Selecting crystals of two elements by their density

Among 16 crystals of two elements, we searched for one with a density of 14.6 g/cm³ to within 0.5 g/cm³. Each candidate was calculated in turn with optB88-vdW as implemented in CP2K. The table below gives the known mean atomic mass for each candidate.

```
candidate          mean atomic mass (u)
CdO (zinc blende)                  64.2
Ta3Nb (Fm-3m)                     158.9
SeO2 (P4_12_12)                    37.0
CdSe (rock salt)                   95.7
InRh (CsCl type)                  108.9
BN (P6_3/mmc)                      12.4
NbTe2 (R3m)                       116.0
ZrSe2 (CdI2 type)                  83.1
Rb3Sb (P6_3/mmc)                   94.5
LiAu2 (CdI2 type)                 133.6
PdSi (Pnma)                        67.3
BP (rock salt)                     20.9
GaRh (CsCl type)                   86.3
SrSi (Cmcm)                        57.9
Nb2W3 (I4/mmm)                    147.5
LuN (rock salt)                    94.5
```

Earlier results for crystals of two elements show that those with a higher mean atomic mass mostly have a higher density. This trend guides the choice of candidates. We started with BN, which gave 2.3 g/cm³. With the result below the target, we turned to LiAu2, whose mean atomic mass of 133.6 u is higher. It yielded 13.5 g/cm³. The last two results define a straight line that reaches the target at a mean atomic mass of about 145.5 u. The nearest remaining candidate, Nb2W3 with 147.5 u, gave 14.5 g/cm³. It is therefore the crystal that was looked for. The search required three runs.